## Tuning the lattice parameter a of Ge2Pb5C3 (R3m) by pressure

Sought: the pressure at which Ge2Pb5C3 (R3m) has a lattice parameter a of 3.701 Å, within 0.004 Å. Calculated with PET-OMat-S in UPET. The available settings are limited to 0, 1, 2 and 3 GPa.

At 0 GPa the result is 3.782 Å. The value so far is too high. Since pressure usually shortens the lattice parameters, the next run uses 2 GPa, which gives 3.725 Å. Taking the last two runs as a straight line, the target falls at about 2.8 GPa. The closest setting available, 3 GPa, yields 3.700 Å. This is within the tolerance. The search is complete after three runs.